## Matching a required maximum instantaneous d-shell moment within a set of crystals that contain germanium

The task is to pick out, from 10 crystals that contain germanium, a crystal whose maximum instantaneous d-shell moment is 2.216 μB within 0.060 μB. Candidates are run one after another with PBEsol+DMFT in w2dynamics. The crystal structures used here come from relaxations done with r2SCAN. The calculations assume a paramagnet at 600 K.

From previous calculations, the maximum lasting d-shell moment of each candidate is as follows.

| candidate | structure | max. lasting moment of a d shell (μB) |
|---|---|---|
| Ti2GeC | P6_3/mmc | 0.05 |
| Ru2SiGe3 | P3m1 | 0.12 |
| Ni5GeAs | P4/mmm | 0.06 |
| Mn3CdGe2 | P6/mmm | 2.87 |
| FeGePb | Pbcm | 1.63 |
| TiNbSi3Ge | C2 | 0.04 |
| FeCoRuGe | R-3m | 2.70 |
| AlCo2Ge2 | P-3m1 | 0.06 |
| Mn2SiGe | P2_1 | 1.17 |
| NbRuGe | P-6m2 | 0.05 |

Guide for the search: among crystals that contain germanium, the maximum lasting d-shell moment and the maximum instantaneous d-shell moment have mostly risen together in earlier results, a larger maximum lasting d-shell moment going with a larger maximum instantaneous d-shell moment.

Run 1: Ni5GeAs, with a maximum instantaneous d-shell moment of 0.996 μB. Result below target. Next candidate FeGePb, whose maximum lasting d-shell moment of 1.63 μB is larger. It gives 2.252 μB. This crystal meets the target of 2.216 μB. Search ended after two runs.